Finding a target minimum direct gap among crystals that contain cadmium

Which of 12 crystals that contain cadmium has a minimum direct gap of 1.688 eV, within 0.100 eV? The minimum direct gap is calculated with HSE06@PBE in GPAW, one candidate at a time. Relaxation of the structures had been done with PBE ahead of these runs.

For guidance, the known mean atomic mass of each candidate appears in the following table.

```
candidate,structure,mean atomic mass (u)
Cd4TeSe2S,Pm,95.9
MgZnCd2O4,Pm,47.3
CdSiO3,C2/m,37.7
CdSnO2,I4mm,65.8
Ga2CdO4,spinel,45.1
In2CdO4,spinel,58.0
Cd5Pb3Te8,Cm,137.8
Zn5CdSe2S4,P3m1,60.5
ZnCd4HgS6,Cm,75.7
Mg3CdO4,P3m1,31.2
KCdF3,cubic perovskite,41.7
MgZnCd2Te4,I-4,103.1
```

Guiding the choice is a trend from earlier results for crystals that contain cadmium: those with a higher mean atomic mass mostly have a smaller minimum direct gap.

With Cd4TeSe2S as the starting point, the result is 0.953 eV. Since the result falls short of the target, ZnCd4HgS6 follows, with a lower mean atomic mass of 75.7 u, and yields 1.672 eV. This is the crystal that was looked for. It meets 1.688 eV, and the search needed two runs.